The aim here is to find the pressure at which the density of BaSrZr2S6 (P-6m2) reaches 3.996 g/cm³ within 0.009 g/cm³, using PBE calculations in VASP. Runs are available at 0, 0.5, 1 and 2 GPa and at no other settings, which means the setting in question can only be one of these.

The first run, at 0 GPa, gives 3.927 g/cm³. It is known that pressure raises the density. With the current value too low, this pointed the search toward 0.5 GPa, and the run there gave 3.973 g/cm³. Continuing in the same direction, the next run at 2 GPa gives 4.099 g/cm³. A straight line through the last two runs reaches the target at about 0.77 GPa, so the nearest available setting, 1 GPa, is taken next and gives 4.016 g/cm³. Although 3.996 g/cm³ falls between the results of the adjacent settings 0.5 GPa and 1 GPa, neither lies within the tolerance, so the search ends without a match. The best available setting is 1 GPa, giving 4.016 g/cm³, and interpolating linearly between the two results gives about 0.77 GPa.